The aim is to find the biaxial strain in the (010) plane that brings the in-plane stress of KTiTeO (Pmm2) to −0.8 GPa, within 0.1 GPa. Each run is a PBE calculation in VASP 6.6.1. For reference, the available settings are -2, -1, +1 and +2 %, and no others.

Starting at −2 %, the calculation gives −1.5 GPa.

The value so far is too low. Since more stretching needs more tensile stress, the next run moves to +1 %, which gives 0.7 GPa.

A linear estimate based on the two most recent runs points to about −1.0 %. Running at the nearest setting, −1 %, gives −0.7 GPa.

The value is now close enough to −0.8 GPa, and the search ends after three runs.